# Finding a set maximum zone-centre phonon frequency without LO shift among crystals of two elements

Among 11 crystals of two elements, which one has a maximum zone-centre phonon frequency without LO shift of 402.89 cm⁻¹, within 10.00 cm⁻¹? HSE06 calculations in the unnamed code are run for one candidate at a time.

From earlier calculations, the candidates have the following values of mean nearest-neighbour distance.

```
candidate   structure  mean nearest-neighbour distance (Å)
NiSi2        fluorite                                2.332
WO3         ReO3 type                                1.891
VRh         CsCl type                                2.636
VS2            rutile                                2.264
TiGe        NiAs type                                2.610
VAu3       Cu3Au type                                2.913
Al7Ru            Cmmm                                2.723
Ag3Pd          I4/mmm                                2.866
Ti2Ni          I4/mcm                                2.525
NbS         NiAs type                                2.506
PtRh2            Immm                                2.688
```

For crystals of two elements, earlier results indicate that the maximum zone-centre phonon frequency without LO shift is mostly lower where the mean nearest-neighbour distance is larger. The search uses this to decide which candidate to try.

The first candidate is TiGe. Its maximum zone-centre phonon frequency without LO shift is 321.62 cm⁻¹.

Too low, so the search moves to a smaller mean nearest-neighbour distance. NbS has 2.506 Å and gives 397.02 cm⁻¹.

This crystal meets the target. Done.